# Reaching a set density in In2Au (antifluorite) by adjusting the biaxial strain in the (001) plane

Which biaxial strain in the (001) plane brings the density of In2Au (antifluorite) to 10.841 g/cm³, give or take 0.010 g/cm³? The answer comes from PBEsol+D3(BJ) calculations in GPAW 26.7.0. At present, the runs are limited to -3, -2, -1 and 0 %.

Starting at 0 % gives a value of 10.627 g/cm³.

It is known that stretching a crystal usually lowers its density. With the current value too low, the next setting is −2 %, and it gives 10.768 g/cm³.

A straight line through the last two runs reaches the target at about −3.0 %. The nearest available setting is −3 %, which gives 10.836 g/cm³.

This is within the tolerance, so the search ends here.

In the order in which they were made, the runs described above are as follows.

| strain (%) | density (g/cm³) |
|---|---|
| 0 | 10.627 |
| −2 | 10.768 |
| −3 | 10.836 |